At which biaxial strain in the (001) plane does the volume per atom of NiRu3 (Pmm2) reach 13.3 Å³, within 0.1 Å³? We answer this with calculations using rev-vdW-DF2 in CP2K. Runs are available at -1.5, -0.75, 0, +0.75 and +1.5 % and at no other settings.

Our starting point is 0 %, which gives 13.0 Å³. Our current value is too low. Because stretching a crystal usually gives it more volume, the next run uses +0.75 %, and the result is 13.1 Å³. A straight line through the last two runs reaches the target at about +2.25 %. The nearest available setting is +1.5 %, which gives 13.3 Å³. This result is close enough to the target, so the search stops after three runs.